### Among crystals of two elements, one crystal with the wanted density

The task is to find, among 8 crystals of two elements, one whose density equals 8.63 g/cm³ to within 0.30 g/cm³. Candidates are calculated one after another with PBE, using VASP. As a guide, the following table gives the mean atomic mass of each crystal, already known.

```
candidate        mean atomic mass (u)
Hf2Mo (P6/mmm)                 150.98
C2Cl3 (C2/m)                    26.07
Ta2H (P4/mmm)                  120.97
Ga3As (I4/mmm)                  71.02
Sr3Os (I4/mmm)                 113.27
W3Ge (P6_3/mmc)                156.04
PdGe (I4/mmm)                   89.53
Cu8H (Fm-3m)                    56.60
```

In crystals of two elements, as earlier calculations show, a higher mean atomic mass mostly coincides with a higher density. The search takes this tendency as its guide. For C2Cl3, the first crystal examined, the result is 1.60 g/cm³. The result falls short of the target, and the search turns to a higher mean atomic mass. The choice is PdGe, at 89.53 u, which yields 8.44 g/cm³. The result identifies this crystal as the one sought, which concludes the search.